# Matching a wanted electron affinity within a set of sheets that contain sulfur

To find a crystal with an electron affinity of 3.61 eV, within 0.07 eV, among 10 sheets that contain sulfur, we calculate the electron affinity of the candidates one by one, with r2SCAN+D3(BJ) in GPAW. Before these calculations, the structures had been relaxed with a different method, PBE+D3(BJ).

The table below gives the band gap of the candidates, as found in earlier calculations.

| candidate | form | band gap (eV) |
|---|---|---|
| Al2SeS | single layer | 2.4 |
| CaBiS2F | single layer | 1.0 |
| GeSnS4 | 2 layers | 1.1 |
| As2S3 | 2 layers | 2.2 |
| InS | turned 180°, S over a hollow | 1.7 |
| GaS | turned 180°, S over Ga | 2.4 |
| GeSnSe2S2 | 3 layers | 0.4 |
| Sb2S3 | single layer | 1.0 |
| SnS2 | turned 180°, S over S | 1.8 |
| In2S3 | single layer | 1.4 |

For sheets that contain sulfur, earlier results suggest that where the band gap is larger, the electron affinity is mostly smaller. That points us toward the next candidate.

The search begins with Sb2S3, whose electron affinity turns out to be 4.98 eV. The result exceeds the target. Next comes As2S3, with a larger band gap of 2.2 eV, and it gives 3.57 eV. This is the crystal we were looking for, and the search ends here.